The question was at which strain along [111] under uniaxial stress the uniaxial stress of SiC (zinc blende) would come to -16.3 GPa, with a tolerance of 2.0 GPa. Calculations with PBEsol in VASP were used to answer it. The available settings were -3, -1.5, +1.5 and +3 %, and no runs were made at other values.

The first run, at -1.5 %, gave -8.2 GPa. The next setting followed from physics: more stretching needs more tensile stress. As the value was too high, we ran -3 %, which gave -16.8 GPa. This was close enough to the target, and we stopped the search at that point. From interpolation between the runs, the setting for exactly -16.3 GPa was estimated at about -2.91 %.